Crystals that contain niobium: looking for a chosen Young's modulus

We look for a crystal with a Young's modulus of 82.39 GPa, give or take 2.00 GPa, among 11 crystals that contain niobium. The Young's modulus is computed for one candidate after another, with rVV10 in the unnamed plane-wave code.

Below is the volume per atom of each candidate, as found in earlier calculations.

| candidate | volume per atom (Å³) |
|---|---|
| NbMoS4 (C2/m) | 19.3 |
| NbWMo2S8 (P-6m2) | 18.9 |
| TaNbS4 (P-6m2) | 19.8 |
| TiNbSe (P4/nmm) | 19.2 |
| NbMoS4 (P-6m2) | 19.3 |
| NbBr3O (C2/m) | 24.8 |
| NbFeTe2Se2 (P-6m2) | 23.9 |
| NbTeSe (P-3m1) | 25.4 |
| TaNbMo2S8 (Pm) | 19.1 |
| NbRuS4 (P-6m2) | 19.1 |
| NbSe2 (P6_3/mmc) | 23.0 |

In earlier results for crystals that contain niobium, the ones whose volume per atom is larger mostly have a Young's modulus that is lower, so the volume per atom is a useful guide here. The search begins with NbTeSe. Its Young's modulus is 55.50 GPa. Too low a value calls for a smaller volume per atom. The candidate NbSe2, with 23.0 Å³, is calculated next and gives 49.11 GPa. With NbSe2, the result went the wrong way despite the rule of thumb. The volume per atom is not the whole story, but we continue. Since the result falls short of the target, the next candidate is chosen with a smaller volume per atom. This is NbWMo2S8, with a volume per atom of 18.9 Å³, and its calculation yields 82.23 GPa. So this is the one, and no further candidates need checking.